Among 12 crystals that contain boron, I look for one with a heat capacity at 300 K of 13.2 J/(K·mol of atoms), allowing 0.2 J/(K·mol of atoms) either way. Each candidate is calculated separately with PET-OMAD-S in UPET 0.3.1.

As a guide, here is the known mean atomic mass of each candidate.

| candidate | mean atomic mass (u) |
|---|---|
| ZrHf2B6 (R-3m) | 57.0 |
| B2AsN (P-4m2) | 27.6 |
| BAs (wurtzite) | 42.9 |
| MgTi3B8 (P6/mmm) | 21.2 |
| AlB2AsP2 (I-4m2) | 30.9 |
| B2PN (Cm) | 16.7 |
| Al2BSb3 (P3m1) | 71.7 |
| LuNi2B2C (I4/mmm) | 54.3 |
| AlB3N4 (Cm) | 14.4 |
| InBPN (P3m1) | 42.7 |
| HfTi3B8 (P6/mmm) | 34.0 |
| LuBO3 (R-3c) | 46.8 |

Earlier results for crystals that contain boron show that those with a higher mean atomic mass mostly have a higher heat capacity at 300 K. I use this to guide my choice.

First I calculate LuBO3, which gives 17.7 J/(K·mol of atoms). Too high, so the next candidate should have a lower mean atomic mass. I pick MgTi3B8, with 21.2 u, which gives 15.1 J/(K·mol of atoms). The result lies above the target. Next I take AlB3N4, with a lower mean atomic mass of 14.4 u, and obtain 11.2 J/(K·mol of atoms). Fitting a straight line through the two latest results, I estimate a mean atomic mass of about 17.9 u. No remaining crystal is closer than B2PN, with 16.7 u, which gives 13.2 J/(K·mol of atoms). This is the crystal I was looking for, so the search ends here.